The question is at which shear strain between [100] and [010] the mean nearest-neighbour distance of ZrHfCN (P2_1/m) reaches 2.273 Å, within 0.001 Å. Calculations with PBEsol in VASP provide the answer. Only the settings 0, +1.12, +2.25 and +3.38 % can be examined, as the runs are restricted to these values.

The first calculation, at 0 %, gives 2.278 Å. With the first run placed at one end of the range of settings and its result too high, the remaining candidates all lay on one side, and the following run, at +2.25 %, gave 2.266 Å. A linear estimate based on the two most recent runs places the target near +0.9 %, so the next calculation is made at +1.12 %, the closest available setting. It yields 2.273 Å. This lies within the tolerance, and the search ended there.